The thickness of a film with (110) faces at which the density of states at the Fermi level of MoSi2 (I4/mmm) reaches 0.381 states/eV per atom, within 0.010 states/eV per atom, is sought. It is determined by calculations with LDA in Quantum ESPRESSO 7.5. The crystal structures were relaxed beforehand with PBEsol. Calculations are available only at the settings 6.8, 9, 11.3 and 13.5 Å.

A first calculation is made at 11.3 Å, with the result 0.354 states/eV per atom. As the result is too low and a single run does not indicate the direction, a second calculation is performed at 13.5 Å, yielding 0.324 states/eV per atom. The change moved the value away from the target. A run on the other side, at 9 Å, gives 0.380 states/eV per atom. The target of 0.381 states/eV per atom is thus reached within the tolerance, and the search ends here.